To find which of 15 niobium-doped crystals reaches a change in volume per atom of 1.02 % within 0.08 %, the candidates are calculated one by one with PBEsol in Quantum ESPRESSO.

Listed in the following table is the distance to the site's neighbours of each candidate, as obtained in earlier calculations.

| candidate | crystal structure | defect | mean distance to neighbours (Å) |
|---|---|---|---|
| HfMo2 | cubic Laves | Nb-doped, cell of 24 atoms | 3.1282 |
| TiMoSi4 | F222 | Nb-doped, cell of 36 atoms | 2.6645 |
| ZrTiO4 | I-4m2 | Nb-doped, −1% biaxial strain in the (001) plane, cell of 30 atoms | 1.9883 |
| ZrV2 | cubic Laves | Nb-doped, cell of 24 atoms | 2.9979 |
| WSiC2 | P3m1 | Nb-doped, cell of 32 atoms | 2.0941 |
| TaB2 | P6/mmm | Nb-doped, cell of 24 atoms | 2.4290 |
| CsGaRe2O6 | P4/mmm | Nb-doped, cell of 30 atoms | 2.0537 |
| HfWO5 | Cc | Nb-doped, cell of 28 atoms | 2.0155 |
| MoO3 | ReO3 type | Nb-doped, cell of 32 atoms | 1.9498 |
| ZrHfTiN3 | P3m1 | Nb-doped, cell of 24 atoms | 2.2090 |
| HfTiO4 | P2_12_12 | Nb-doped, cell of 24 atoms | 2.0077 |
| CoMoSi | half-Heusler | Nb-doped, cell of 24 atoms | 2.3890 |
| W | bcc | Nb-doped, cell of 32 atoms | 2.7478 |
| TaW2MoN4 | P-3m1 | Nb-doped, cell of 32 atoms | 2.2160 |
| ZrN | rock salt | Nb-doped, cell of 32 atoms | 2.2722 |

As earlier results for niobium-doped crystals show, those with a larger distance to the site's neighbours tend to have a smaller change in volume per atom, which serves as a guide in choosing candidates.

1. Starting with Nb-doped W, the calculation gives 0.33 %.
2. To bring the value up, the next candidate is Nb-doped CoMoSi, whose distance to the site's neighbours is smaller at 2.3890 Å. The result is 0.55 %.
3. Next comes Nb-doped ZrHfTiN3, chosen for its smaller distance to the site's neighbours of 2.2090 Å because the last result was too low, and it yields 0.85 %.
4. According to a linear estimate from the last two results, the target lies at a distance to the site's neighbours of about 2.1070 Å. Among those left, Nb-doped WSiC2 is nearest (2.0941 Å) and gives 0.77 %.
5. With Nb-doped WSiC2, the result departs from the target rather than approaching it, so distance to the site's neighbours does not account for everything. The search proceeds. With the value too low, Nb-doped ZrTiO4 follows, having a smaller distance to the site's neighbours of 1.9883 Å. It gives 1.05 %.

This crystal is therefore the one that was sought.